The question is at which biaxial strain in the (0001) plane the in-plane stress of Co3RuSi3Ge (R3) reaches 5.0 GPa, within 0.6 GPa. We answer it with PBEsol calculations in VASP 6.6.1. The settings we can actually compute are -1.5, -0.75, +0.75 and +1.5 %, and no others.

We start at -1.5 % and get -5.9 GPa. The current value is too low, and more stretching needs more tensile stress. So the next run uses -0.75 %. The result is -2.9 GPa.

Fit a straight line to the last two results and the target lands at roughly +1.22 %. At +1.5 %, the nearest setting, we get 5.2 GPa. The result matches 5.0 GPa within the tolerance, which ends the search after three runs.